# On the biaxial strain in the (001) plane required for a given volume per atom of Cs2BaSnI6 (P4/m)

The question considered here is which biaxial strain in the (001) plane gives Cs2BaSnI6 (P4/m) a volume per atom of 51.35 Å³, to within 0.08 Å³. It is answered with PET-MAD-S 1.6 calculations carried out in UPET. The set of settings at which calculations were possible is limited to -1, -0.5, 0, +0.5 and +1 %.

A first run is made at 0 %, giving 51.73 Å³. At this stage the result is too high. It is known that stretching a crystal usually gives it more volume, and the search therefore moves to −0.5 %. This setting gives 51.31 Å³. This lies within the tolerance around the target of 51.35 Å³, and the search ends after two runs.